# Reaching a target volume per atom in InAgTeS (I2_12_12_1) by varying the strain along [100] under uniaxial stress

Which strain along [100] under uniaxial stress gives InAgTeS (I2_12_12_1) a volume per atom of 28.146 Å³, within 0.010 Å³? We find out by calculation with PBEsol in VASP 6.6.1. Runs are available only at -2, -1, 0, +1 and +2 %.

The starting point is -2 %. There the value is 27.914 Å³.

So far the value is too low. We know that stretching a crystal usually gives it more volume. The search therefore moves to -1 %. The result is 27.978 Å³.

Draw a straight line through the last two results. It meets the target near +1.6 %. We run the nearest setting, +2 %, and get 28.144 Å³.

That result is close enough to the target of 28.146 Å³. The search stops here.